**Elastic constant C33 as the selection criterion among crystals that contain sulfur**

The target was an elastic constant C33 of 106.9 GPa, within 3.0 GPa, among 9 crystals that contain sulfur. Calculations used WC in SIESTA 5.4.2, one candidate at a time. For reference, the candidates' formation energies from earlier calculations were as follows.

```
candidate	structure	formation energy (eV/atom)
Zn3Cd2Se2S3	R3m	-0.63
Hg3TeS2	I-4m2	-0.23
InAgS2	I-42d	-0.48
ZnPbS2	R-3m	-0.66
Mg3SO2	P-3m1	-2.20
ZnHgS2	P6_3mc	-0.53
Cd2PbSe2S	P-3m1	-0.57
ZnCu2SiS4	I-4	-0.66
In2S3	R-3c	-0.64
```

Among crystals that contain sulfur, a higher formation energy had mostly gone with a lower elastic constant C33 in earlier results. The search used this as a guide, within crystals that contain sulfur only. First, ZnPbS2 was calculated. Its elastic constant C33 came out as 138.5 GPa. Since the value exceeded the target, InAgS2 was chosen for its higher formation energy of -0.48 eV/atom. Its result was 75.6 GPa. A straight line through the two latest results set the target near a formation energy of -0.57 eV/atom, so Cd2PbSe2S, at -0.57 eV/atom, was calculated next. It gave 104.5 GPa. It matched 106.9 GPa within the tolerance, which identified it as the crystal looked for. The search took three runs.